This section determines the pressure at which HSeC2 (C2/c) has a density of 3.751 g/cm³, within 0.050 g/cm³, using r2SCAN+D3(BJ) in the unnamed plane-wave code. For this search, the permitted settings are 0, 2, 4, 6 and 8 GPa and no others.

With the first setting, 4 GPa, the value is 3.477 g/cm³.

So far the value is too low. Since pressure raises the density, the next setting lies on the side that corrects this, and 8 GPa gives 3.785 g/cm³. The target of 3.751 g/cm³ is met within the tolerance, and no further runs are needed.